For KLiTa2O6 (R3), the pressure is sought at which the density comes to 6.894 g/cm³ (within 0.020 g/cm³). Calculations with revPBE in SIESTA 5.4.2 were used for this. It should be kept in mind that calculations are possible at 0, 1.5, 3 and 6 GPa and at no other settings.

The initial run was done at 0 GPa and yields 6.418 g/cm³. The value so far is too low. Since pressure raises the density, the next run uses 1.5 GPa, which gives 6.565 g/cm³. The linear estimate based on the last two points is about 4.9 GPa. Since 6 GPa is the nearest setting that can be used, it was run next and yields 6.883 g/cm³. The result is close enough to the target of 6.894 g/cm³, and three runs were needed in total.